Strain along [100] under uniaxial stress as a control on the density of WSiGe (Cmcm)

At which strain along [100] under uniaxial stress does the density of WSiGe (Cmcm) come to 11.35 g/cm³, within 0.01 g/cm³? Calculations with LDA in VASP 6.6.1 are used to answer this. Only the settings -1.6, -0.8, 0, +0.8 and +1.6 % were available for the runs.

At 0 %, the first run yields 11.29 g/cm³. With the value too low, the choice of the next setting follows from the fact that stretching a crystal usually lowers its density. It is -1.6 %, with a result of 11.41 g/cm³.

The last two runs, joined by a straight line, point to about -0.80 %. The run is made at -0.8 %, the nearest available setting, with a result of 11.35 g/cm³. Here the target of 11.35 g/cm³ is met within the tolerance, after three runs in total.